### Search of point defects in crystals that contain carbon for a given maximum gap near the Fermi level

Search across 11 point defects in crystals that contain carbon. Target maximum gap near the Fermi level: 0.231 eV ± 0.040 eV. Each candidate is run with PBE in GPAW.

Earlier calculations supply distance to the site's neighbours for all candidates, listed below.

```
candidate  crystal structure                                                               defect  mean distance to neighbours (Å)
SiPbC2                   R3m   Sb-doped, −1% biaxial strain in the (0001) plane, cell of 28 atoms                            2.129
SiSnC2                  P3m1                                           Sb-doped, cell of 32 atoms                            2.101
Si5GeSnC5                 R3                                            B-doped, cell of 24 atoms                            1.695
GeSiC2                 P-4m2                                           Ga-doped, cell of 32 atoms                            2.047
Ti2Si3C5                P3m1                                           Zr-doped, cell of 30 atoms                            2.133
LiC                     Immm  Al-doped, −1.5% biaxial strain in the (100) plane, cell of 32 atoms                            1.836
Si4SnC5                 P3m1                                           Bi-doped, cell of 40 atoms                            2.249
TiSi5C6                 P3m1                                           In-doped, cell of 48 atoms                            2.172
Si5GeC4                  I-4                                           Sn-doped, cell of 40 atoms                            2.181
Si4GeC5                I-4m2                                           Al-doped, cell of 50 atoms                            1.995
ZrSiC2                  P3m1                                                             11.1% Ga                            2.145
```

The choice follows a trend seen before in point defects in crystals that contain carbon. A larger distance to the site's neighbours there mostly means a smaller maximum gap near the Fermi level.

Starting point Zr-doped Ti2Si3C5, result 1.041 eV.

The result is above target, so Bi-doped Si4SnC5, with a larger distance to the site's neighbours of 2.249 Å, is next. It gives 0.256 eV.

That matches the target of 0.231 eV, so this crystal is the answer. Search closed after two runs.